## A search over biaxial strain in the (0001) plane for a chosen minimum direct gap of Ga4Te3S (P3m1)

To find the biaxial strain in the (0001) plane at which Ga4Te3S (P3m1) had a minimum direct gap of 0.861 eV, within 0.010 eV, a series of MS2 calculations was run in GPAW 26.7.0. Prior to these calculations, PBE+D3(BJ) had been used to relax the crystal structures. Only the settings -3, -2, -1 and 0 % were available for the runs.

The search began at 0 %, which gave 0.611 eV.

Since the first run was at the limit of the range and gave too low a value, every remaining candidate lay on one side of it. The following run used -1 % and returned 0.684 eV.

A linear estimate from the last two runs put the target at about -3.4 %, so the next run was made at the nearest available setting, -3 %. It gave 0.861 eV.

That value was close enough to 0.861 eV, and no further runs were made. In total the search took three runs.